The target is a band gap of 1.238 eV, with a tolerance of 0.200 eV, among 12 crystals that contain caesium. Each candidate is calculated separately with HSE06@PBE in GPAW 26.7.0. All geometries come from an earlier relaxation with PBEsol.

Every candidate has a known mean atomic mass, shown in the following table.

```
candidate,mean atomic mass (u)
CsRbCa2Cl6 (P4/mmm),51
Cs2PtI3Cl (Amm2),125
Cs2NaI3 (P-3m1),112
CsRb3F4 (Pm-3m),58
Cs4ZrHfI12 (R-3m),129
Cs3KIBrCl2 (P4/mmm),89
Cs2PtCl4 (P4/mmm),86
CsCdP3O6 (R3),39
CsPbF3 (R3c),79
CsNaGeBr6 (F-43m),79
Cs2GePbI4Br2 (I4/mmm),121
CsF (rock salt),76
```

Earlier results for crystals that contain caesium show that those with a higher mean atomic mass mostly have a smaller band gap. That guides the choice of the next candidate.

I started with CsCdP3O6 and got a band gap of 4.509 eV. Too high. The next candidate is Cs2PtCl4, whose mean atomic mass is higher at 86 u, and it gives 3.619 eV. The last result lies above the target. Going to a higher mean atomic mass, the choice is Cs2GePbI4Br2 with 121 u, giving 1.181 eV. That matches the target within the tolerance, so the search stops with this crystal.